Goal: a formation energy of -2.3419 eV/atom (tolerance 0.1000 eV/atom) among 11 crystals of four elements. Method: PBEsol in CP2K 2026.2, one candidate per run. For every candidate, the mean atomic mass was known beforehand. It is listed below.

| candidate | structure | mean atomic mass (u) |
|---|---|---|
| BaAl2SnO6 | I-42m | 40.60 |
| Ba2SrTi3O9 | Amm2 | 43.32 |
| Ni7PdPtRu3 | Pmmm | 84.63 |
| BaCaTi2O6 | P4mm | 36.91 |
| BaSrPb2O6 | Imm2 | 73.53 |
| Pd3Pt3Si2Ge | P-6 | 114.81 |
| Cr3Ag2TeS6 | P-62m | 57.64 |
| Ca6SiSnN2 | Fm-3m | 41.53 |
| LaTiSeO2 | P4/mmm | 59.55 |
| KTeCN | Pbcm | 48.18 |
| ZrTiMoN3 | P3m1 | 46.18 |

Among crystals of four elements, earlier results indicate that a higher mean atomic mass usually comes with a higher formation energy. This tells me which candidate to try. My first calculation was for Ba2SrTi3O9. It gave -3.2381 eV/atom. The result is below the target. Next came LaTiSeO2, with a higher mean atomic mass of 59.55 u, which gave -2.3273 eV/atom. This is the crystal the search was meant to find, and no further candidates need checking.